Dependence of the band gap of ZnSe (zinc blende) on the biaxial strain in the (111) plane

This section determines the biaxial strain in the (111) plane that brings the band gap of ZnSe (zinc blende) to 1.19 eV, to within 0.01 eV, using AM05 as implemented in VASP 6.6.1. Calculations are available only at the settings -1, 0, +1 and +2 %.

The search begins at 0 %, where the result is 1.30 eV.
A second point is needed, as the value is too high but one run cannot show which way to go. At −1 %, the result is 1.32 eV.
The value moved away from the target. The search therefore turns to the other side, and a run at +1 % gives 1.19 eV.
That result is within the tolerance, and the search is complete after three runs.

All of the runs described so far are collected in the following table in the order in which they were made.

```
strain (%)  band gap (eV)
0                    1.30
−1                   1.32
1                    1.19
```